### Finding the biaxial strain in the (010) plane at which Pb2SeS (P2/m) reaches a target density

The question here is at which biaxial strain in the (010) plane the density of Pb2SeS (P2/m) reaches 7.87 g/cm³, within 0.01 g/cm³. Calculations with PBEsol in the unnamed code are used to answer it. Only the settings -1, 0, +1 and +2 % were available for the runs.

Starting at -1 %, the calculation gives 8.17 g/cm³. It is known that stretching a crystal usually lowers its density. With the present value too high, the next run therefore uses 0 %, which yields 8.07 g/cm³. The last two runs, joined by a straight line, place the target at about +2.0 %. At +2 %, the nearest setting to that, the result is 7.87 g/cm³. Since this result is close enough to the target of 7.87 g/cm³, the search ends.